It was to be determined which of 14 crystals of space group R3m has a c-axis thermal expansion coefficient at 300 K of 16 ×10⁻⁶/K within 1 ×10⁻⁶/K. Candidates were calculated one after the other using UPET at the PET-OMAD-S level. The shear modulus of each candidate is known from earlier calculations and is listed below.

| candidate | shear modulus (GPa) |
|---|---|
| AlGa3Sb4 | 27.01 |
| GaInN2 | 67.84 |
| GaInAs2 | 28.93 |
| Ga4SbAs2P | 35.22 |
| InBSbN | 42.99 |
| GaTlAsP | 29.86 |
| Al2SbAs | 31.26 |
| Si3Sn | 34.45 |
| Si3Ge | 48.00 |
| Al3BAs4 | 40.29 |
| Zn2TeS | 25.29 |
| B2SbAs | 82.59 |
| GaInP2 | 33.94 |
| GaBP2 | 65.10 |

In earlier results for crystals of space group R3m, candidates with a higher shear modulus mostly showed a smaller c-axis thermal expansion coefficient at 300 K. The search is directed accordingly. The search was started with Si3Sn. Its c-axis thermal expansion coefficient at 300 K was found to be 6 ×10⁻⁶/K. A result below the target was obtained, so Zn2TeS was selected, having a lower shear modulus of 25.29 GPa. The calculation gave 26 ×10⁻⁶/K. Drawing a straight line through the previous two results pointed to a shear modulus of about 29.87 GPa. Among those left, GaTlAsP (29.86 GPa) was closest. Its result was 15 ×10⁻⁶/K. The target of 16 ×10⁻⁶/K is thus met within the tolerance, and the search is concluded after three runs.